Finding the pressure at which Os (hcp) reaches a target Drude plasma energy

Using the unnamed code with PBEsol, we search for the pressure that gives Os (hcp) a Drude plasma energy of 8.604 eV, accepting any result within 0.006 eV of this value. The setup permits computations at 0, 1.5, 3, 4.5 and 6 GPa, and no further settings are included in the series.

At 0 GPa, the starting point of the search, the result is 8.577 eV. The extreme setting used in the first run produced a value that was too low, which leaves only one side of the range open. The run with 1.5 GPa follows and gives 8.607 eV. This lies within the tolerance around the target of 8.604 eV, so the search ends here after two runs.